Finding a crystal with the required band gap among crystals of space group C222

We seek, among 10 crystals of space group C222, one with a band gap of 1.361 eV (tolerance 0.100 eV). Candidates are calculated one by one with PBE in VASP.

Earlier calculations give the mean nearest-neighbour distance of each candidate, listed below.

| candidate | mean nearest-neighbour distance (Å) |
|---|---|
| HfTiGe2O8 | 1.937 |
| ZrHf2TiO8 | 2.018 |
| Ti2CO6 | 1.579 |
| ZrHfGe2O8 | 1.951 |
| Al3As2P | 2.427 |
| Hf2SiGeO8 | 1.878 |
| TaNb3Si8 | 2.557 |
| Si2CO6 | 1.489 |
| Ti2NiSi3 | 2.516 |
| In8CuAg3 | 2.905 |

Earlier results suggest that, for crystals of space group C222, a larger mean nearest-neighbour distance usually comes with a smaller band gap, so we choose accordingly. The calculation for ZrHfGe2O8, taken first, gives 2.790 eV. The result is too high, so a crystal with a larger mean nearest-neighbour distance comes next: Al3As2P, with a mean nearest-neighbour distance of 2.427 Å. It gives 1.340 eV. We have found the crystal matching 1.361 eV, after two runs.